Here the thickness of a film with (110) faces serves as the setting to be tuned. The goal is a surface energy of 1.32 J/m² for NiSi (Pmmn), within 0.01 J/m², as calculated with LDA in CP2K. Runs could be carried out at 4.4, 6.6, 8.8 and 11 Å and at no other setting.

The initial setting is 8.8 Å. It gives 1.27 J/m².

The value falls short of the target. A second setting, 11 Å, is tried to see how the result responds. It gives 1.24 J/m².

The search must go the other way. The run at 6.6 Å gives 1.32 J/m².

This result lies within the tolerance, so the search ends here.